## Matching a required mean nearest-neighbour distance within a set of crystals of space group Pc that contain phosphorus

The search covers 10 crystals of space group Pc that contain phosphorus and stops at one whose mean nearest-neighbour distance is 2.431 Å, within 0.010 Å. Calculations use PET-MAD-S 1.6 in UPET, one candidate per run.

Each candidate's mean atomic mass is available in advance and appears in the table below.

\begin{tabular}{lr}
\hline
candidate & mean atomic mass (u) \\
\hline
Nb2AsP & 72.93 \\
CdPdP4 & 57.12 \\
Ta2PN2Cl & 76.06 \\
Al3Ga3Sb2As2P2 & 62.12 \\
ZnPdP4 & 49.28 \\
HgPdP4 & 71.82 \\
In4As3P & 89.38 \\
TaNbAsP & 94.94 \\
TaNbP2 & 83.95 \\
AlGaPN & 35.42 \\
\hline
\end{tabular}

Among crystals of space group Pc that contain phosphorus, a higher mean atomic mass mostly goes with a larger mean nearest-neighbour distance, according to earlier results. This guides the choice of candidates.

1. Calculation of TaNbP2 comes first and gives 2.534 Å.
2. The result lies above the target. Next is Nb2AsP, whose mean atomic mass of 72.93 u is lower, and the calculation gives 2.564 Å.
3. Against expectation, Nb2AsP moves the result away from the target. Since mean atomic mass does not account for everything, the search proceeds. Since the value is above the target, a crystal with a lower mean atomic mass is chosen next. This is Al3Ga3Sb2As2P2, at 62.12 u, and it gives 2.437 Å.

This crystal meets the target of 2.431 Å, found after three runs.